# Finding the right biaxial strain in the (100) plane for a chosen minimum optical phonon frequency in Ca2SiO4 (I4/mmm)

At which biaxial strain in the (100) plane does the minimum optical phonon frequency of Ca2SiO4 (I4/mmm) reach 186.46 cm⁻¹, within 0.40 cm⁻¹? Calculations with rigid-ion Morse in LAMMPS 22 Jul 2025 can answer this. Runs were possible at a fixed set of settings only. These were -1, 0, +1 and +2 %.

A first calculation at 0 % gives 184.62 cm⁻¹.

The result is below the target. We need a second point to learn the direction. At -1 %, we get 186.50 cm⁻¹.

This is close enough to the target of 186.46 cm⁻¹. The search stops after two runs.